The target is an electron affinity of 3.32 eV, with a tolerance of 0.08 eV, among 14 films with (11-20) faces. Each candidate is calculated in turn with HSEsol in VASP 6.6.1. All structures were first relaxed with PBE, and these relaxed structures were used here. The table below lists the band gap of each candidate, taken from earlier calculations.

| candidate | crystal structure | film | band gap (eV) |
|---|---|---|---|
| AlGaPN(11-20) | R3m | 5.3 Å | 1.556 |
| GaInAs2(11-20) | R3m | 8.4 Å | 1.516 |
| CsNaF2(11-20) | R-3m | 3.8 Å | 6.308 |
| AlInSbP(11-20) | P3m1 | 8.6 Å | 1.832 |
| CuAgCl2(11-20) | P3m1 | 5.9 Å | 3.094 |
| Hg2SeS(11-20) | P3m1 | 4.3 Å | 2.236 |
| Lu2Sc2BiSb2P(11-20) | – | 9 Å, P at the surface | 0.642 |
| Pb2TeSe(11-20) | R-3m | 9.0 Å | 1.515 |
| Al2CS(11-20) | R3m | 13.8 Å | 1.583 |
| CdHgSeS(11-20) | P3m1 | 8.6 Å | 1.933 |
| Al5As3P2(11-20) | R3m | 8.0 Å | 1.882 |
| MgAlGaO4(11-20) | R3m | 6.3 Å | 4.048 |
| MgZnO2(11-20) | R3m | 8.2 Å | 3.439 |
| NaYbS2(11-20) | R-3m | 3.9 Å | 4.007 |

Among films with (11-20) faces, a larger band gap has mostly gone with a smaller electron affinity in earlier results, and the search uses this as a guide. The search begins with AlGaPN(11-20), which gives 4.38 eV. The result exceeds the target. Moving to a larger band gap, the next candidate is MgZnO2(11-20) (3.439 eV), which gives 3.33 eV. Here the search is complete. This is the crystal that matches 3.32 eV.